At which biaxial strain in the (001) plane does the in-plane stress of CuO (P4_2/mmc) reach −2.6 GPa, to within 0.2 GPa? Calculations with PET-OMAD-S in UPET answer this. No setting other than -1.5, -0.75, +0.75 and +1.5 % can be run.

The search begins at −0.75 %, which gives −1.2 GPa.

So far the result is too high. It is known that more stretching needs more tensile stress. The search therefore moves to −1.5 %, which gives −2.5 GPa. This is close enough: −2.5 GPa at −1.5 %. Two runs were needed.